Which of 9 crystals of space group P3m1 that contain nitrogen has a bulk modulus of 148 GPa, within 6 GPa? The bulk modulus is calculated with PET-OMAD-S in UPET, one candidate at a time. Earlier calculations give the volume per atom for each candidate, as listed below.

| candidate | volume per atom (Å³) |
|---|---|
| CsAu3IN | 31.73 |
| Al3PN2 | 13.24 |
| Al2GaIn3N6 | 13.10 |
| Ga6PN5 | 12.57 |
| Hf2TiCN2 | 10.99 |
| RbAu3IN | 28.92 |
| ScAlGa4N6 | 11.68 |
| KAu3IN | 27.44 |
| Y3Ga2InN6 | 15.30 |

For crystals of space group P3m1 that contain nitrogen, earlier results indicate that the bulk modulus is mostly lower where the volume per atom is larger, which informs the choice of candidate. Starting with Y3Ga2InN6, the bulk modulus comes out as 127 GPa. Since the result is too low, Al3PN2 is chosen for its smaller volume per atom (13.24 Å³). It gives 135 GPa. ScAlGa4N6 follows, as its volume per atom of 11.68 Å³ is smaller and the last result was too low. The result is 173 GPa. Using a straight line through the last two results, the target volume per atom is about 12.71 Å³. Among the remaining candidates Ga6PN5 is closest, at 12.57 Å³, and yields 152 GPa. This matches the target of 148 GPa within the tolerance, and after four runs the crystal sought has been found.